Targeting a specified volume per atom in La2YAl3O9 (Cmmm) through control of biaxial strain in the (001) plane

At what biaxial strain in the (001) plane does La2YAl3O9 (Cmmm) attain a volume per atom of 10.73 Å³, to within 0.02 Å³? Calculations with PBE in Quantum ESPRESSO 7.5 are used to answer this. Calculations are available only at the following settings: -1.6, -0.8, 0, +0.8 and +1.6 %.

The search begins at +0.8 %, where the result is 10.95 Å³. The result up to this point is too high. Given that stretching a crystal usually gives it more volume, the setting 0 % is examined next. It gives 10.84 Å³. A straight line through the last two results reaches the target at about −0.80 %. The nearest available setting, −0.8 %, gives 10.73 Å³. This is within the tolerance around the target, and no further runs are needed. The search required three runs in total.